Goal: a maximum atomic spin moment of 2.658 μB, within 0.010 μB, among 9 sheets that contain chromium. Candidates are run singly with PBEsol in Quantum ESPRESSO 7.5. Earlier calculations give the mean nearest-neighbour distance for each candidate:

```
candidate  mean nearest-neighbour distance (Å)
Cr3Te4                                  2.7147
CrSBr                                   2.4003
CrPSe4                                  2.2662
CrCl3                                   2.3237
Cr3S4                                   2.3531
CrBr2Cl                                 2.4035
TiCrBr5Cl                               2.4505
CrI3                                    2.6892
TiCrBr6                                 2.5076
```

Earlier results for sheets that contain chromium mostly pair a larger mean nearest-neighbour distance with a larger maximum atomic spin moment. The next candidate is chosen on that basis.

The first candidate is TiCrBr5Cl, with a maximum atomic spin moment of 2.846 μB. The result is above target. Next is Cr3S4, with a smaller mean nearest-neighbour distance of 2.3531 Å, giving 2.871 μB. For Cr3S4, the result departs from the target despite its mean nearest-neighbour distance. The search goes on. CrPSe4 follows, chosen for its smaller mean nearest-neighbour distance of 2.2662 Å. Result: 2.664 μB. That meets the target within the tolerance. This crystal is the one sought, and the search ends here.